Which of the crystals of three elements has the wanted longitudinal speed of sound?

The task is to find which of 15 crystals of three elements has a longitudinal speed of sound of 3.489 km/s, within 0.200 km/s. The longitudinal speed of sound is calculated one candidate at a time with PET-OMAD-S in UPET 0.3.1.

Here is the volume per atom of each candidate, taken from earlier calculations:

| candidate | structure | volume per atom (Å³) |
|---|---|---|
| Mg5Se2S3 | I-4m2 | 23.925 |
| InNiBi | half-Heusler | 21.257 |
| Ga3NiRu2 | P-3m1 | 12.851 |
| Ga3SbP2 | P3m1 | 22.667 |
| NbPt2Si3 | Pmc2_1 | 15.052 |
| Rb3LiI4 | Pm-3m | 44.402 |
| CaAl2Se4 | I-4 | 25.319 |
| HfWN2 | Cm | 10.841 |
| CaTiO3 | R-3 | 11.914 |
| ZnCd6S7 | Cm | 23.861 |
| LiZnN | half-Heusler | 9.532 |
| ZrTi2N3 | Immm | 10.185 |
| YAlN2 | Ima2 | 14.026 |
| MgSnN2 | P3m1 | 14.044 |
| ZrHf2C3 | Immm | 12.405 |

The choice is guided by earlier results for crystals of three elements: in those, a larger volume per atom mostly came with a lower longitudinal speed of sound.

The search begins with HfWN2. Its longitudinal speed of sound is 5.863 km/s. The result is above the target. I therefore moved to a crystal with a larger volume per atom, namely Mg5Se2S3 (23.925 Å³), which gives 5.239 km/s. That is too high, so the next candidate should have a larger volume per atom: CaAl2Se4, with a volume per atom of 25.319 Å³. It gives 3.425 km/s. This crystal is the answer, since its result is within the tolerance of the target.